# The biaxial strain in the (0001) plane required for a prescribed density in Se (P3_221)

The aim is to find the biaxial strain in the (0001) plane at which the density of Se (P3_221) equals 5.50 g/cm³ to within 0.01 g/cm³. I use PBE+D3(BJ) calculations carried out with Quantum ESPRESSO. The settings available to me were -1.6, -0.8, 0, +0.8 and +1.6 %, and I have no results in between.

I begin at 0 %, where I find 5.38 g/cm³. At this point my result was too low. It is known that stretching a crystal usually lowers its density, so the next setting I chose was -0.8 %, and it yielded 5.44 g/cm³. A straight line through the last two runs reaches the target at about -1.60 %. The nearest available setting is -1.6 %, which gives 5.50 g/cm³. This matches the target of 5.50 g/cm³ within the tolerance, so I stopped the search after three runs.